## Tuning the band gap of Sc3Al4GaN8 (Cm) by biaxial strain in the (010) plane

This search seeks the biaxial strain in the (010) plane for which Sc3Al4GaN8 (Cm) has a band gap of 3.42 eV, with a tolerance of 0.01 eV. Each run is an r2SCAN calculation performed in VASP 6.6.1. Calculations are available only at the following settings: -2, -1, 0, +1 and +2 %.

The first run, at -2 %, gives 3.67 eV. The first run used the extreme setting, and the value it gave is too high. Only settings on one side of the range remain, so -1 % is tried next. It gives 3.66 eV. The last step brought the value closer but fell short, so the setting is advanced to 0 %. The result is 3.63 eV. Although the change was in the right direction, the target was not reached. Continuing to +1 % yields 3.56 eV. The last two results, joined by a straight line, point to about +3.0 %. Calculation at the nearest available setting, +2 %, returns 3.42 eV. With this result inside the tolerance, the search is complete after five runs.